Which share of Ga replaced by Al brings GaBAsN (P-6m2) to the wanted lattice parameter a

To find the share of Ga replaced by Al at which the lattice parameter a of GaBAsN (P-6m2) comes to 3.2946 Å (within 0.0020 Å), I did a series of PBE+D3(BJ) calculations with VASP 6.6.1. Only 0, 33.3, 66.7 and 100 % are available as settings for these runs.

The first run, at 66.7 %, gave 3.2697 Å. Too low, but with only one run I couldn't tell which way to move. A second run at 100 % gave 3.2568 Å.

A straight line through the last two runs reaches the target at about 2 %. The nearest setting available is 0 %, which gave 3.2943 Å. That was close enough, so the search ended after three runs.